## Which biaxial strain in the (001) plane yields the wanted density in CsPbI3 (Cmcm)

At what biaxial strain in the (001) plane does the density of CsPbI3 (Cmcm) reach 5.04 g/cm³, within 0.01 g/cm³? Calculations with r2SCAN in VASP answer this. The available settings are -0.8, 0, +0.8 and +1.6 %. No others can be computed.

Start at 0 %. This gives 5.09 g/cm³. Current value: too high. Because stretching a crystal usually lowers its density, we move to +1.6 %. Result: 4.99 g/cm³. A linear estimate from the last two points gives about +0.80 %. We run the closest available setting, +0.8 %, and get 5.04 g/cm³. This meets the target, 5.04 g/cm³, within the tolerance. The search took three runs.